### A screen of crystals that contain nickel for a desired formation energy

Which of 16 crystals that contain nickel reaches a formation energy of 0.236 eV/atom, within 0.050 eV/atom? To answer this, the formation energy is calculated with PBEsol in VASP 6.6.1, one candidate after another. For all candidates the mean atomic mass is known in advance, as the following table shows.

| candidate | structure | mean atomic mass (u) |
|---|---|---|
| NiAg2GeO4 | Pmm2 | 51.4 |
| Ni5Pd2 | C2/m | 72.3 |
| FeNi6Pt | Fm-3m | 75.4 |
| Ni2PtSi6 | I4/mmm | 53.4 |
| Ni3Sb2PBr | C2 | 75.8 |
| InNiAg2 | P3m1 | 97.3 |
| Co10NiRh5 | Pm | 72.7 |
| NiPtSiGe | Pm | 88.6 |
| NiAgIr2 | P3m1 | 137.8 |
| Fe3Co10Ni | P3m1 | 58.3 |
| La4NiO8 | Cmmm | 57.1 |
| NiRu2 | P-62m | 86.9 |
| ZnNi2O4 | Imma | 35.3 |
| Ni3Ag3Bi2 | Pm | 114.7 |
| MnCo3Ni3Pt | P-4m2 | 75.4 |
| MnGaNiRh | Pmmm | 71.6 |

Previous results for crystals that contain nickel suggest a common trend: where the mean atomic mass is higher, the formation energy is mostly higher as well, and the search draws on this.

Starting with Ni3Ag3Bi2, the calculation gives a formation energy of 0.162 eV/atom.

Because the value is below the target, NiAgIr2 is tried next, since its mean atomic mass of 137.8 u is higher. It returns 0.237 eV/atom.

This is accordingly the crystal that the search set out to find.